For Ti2TaVSi4 (Pmmm), the aim was to find the strain along [010] under uniaxial stress at which the mean nearest-neighbour distance reaches 2.532 Å, to within 0.001 Å. The calculations were made with PBEsol in CP2K 2026.2. As it stands, we can compute results at -1.5, -0.75, 0, +0.75 and +1.5 % and at no other settings.

The starting point was 0 %, where the result was 2.536 Å. This value is too high. As one run does not show which way to go, I tried −0.75 % next, which gave 2.540 Å. A linear estimate from the last two runs places the target at about +0.75 %. I ran the nearest available setting, +0.75 %, and obtained 2.532 Å. With this result the target is met within the tolerance, after three runs.

All runs referred to so far appear in the table below, in the sequence in which they were performed.

```
strain (%)	mean nearest-neighbour distance (Å)
0	2.536
-0.75	2.540
0.75	2.532
```